Search of films with (110) faces for a given ionisation energy

Search across 15 films with (110) faces. Target ionisation energy: 5.357 eV ± 0.060 eV. Each candidate is run with r2SCAN in GPAW. Band gap of the candidates, from earlier calculations:

| candidate | crystal structure | film | band gap (eV) |
|---|---|---|---|
| GaP(110) | zinc blende | 7.8 Å | 1.557 |
| AlN(110) | rock salt | 21.5 Å | 1.679 |
| BSb(110) | zinc blende | 9.2 Å | 0.320 |
| Ba2CaMoO6(110) | Fm-3m | 5.9 Å | 2.834 |
| CdSnAs2(110) | I-42d | 8.7 Å | 0.875 |
| HgSe(110) | zinc blende | 10.9 Å | 0.592 |
| ZnSnAs2(110) | I-42d | 4.1 Å | 1.146 |
| ZrCoBi(110) | half-Heusler | 8.8 Å | 0.333 |
| Al3SbAs2(110) | – | 12 Å, Sb at the surface | 0.733 |
| CuCl(110) | zinc blende | 9.4 Å | 1.448 |
| AlCuS2(110) | I-42d | 7.4 Å | 2.077 |
| TiRhAs(110) | – | 8 Å, As at the surface | 0.148 |
| MgSe(110) | zinc blende | 12.6 Å | 3.392 |
| MgPb2Te2Se(110) | I4mm | 6.3 Å | 1.002 |
| CdGeP2(110) | I-42d | 8.1 Å | 1.107 |

Among films with (110) faces, earlier results link a larger band gap to a higher ionisation energy in most cases. The search uses this to pick the next candidate.

1. First candidate: Al3SbAs2(110). Ionisation energy: 4.960 eV.
2. This lies below the target. A crystal with a larger band gap is tried next: CuCl(110), at 1.448 eV. The result is 5.357 eV.

This crystal is the one the search was looking for.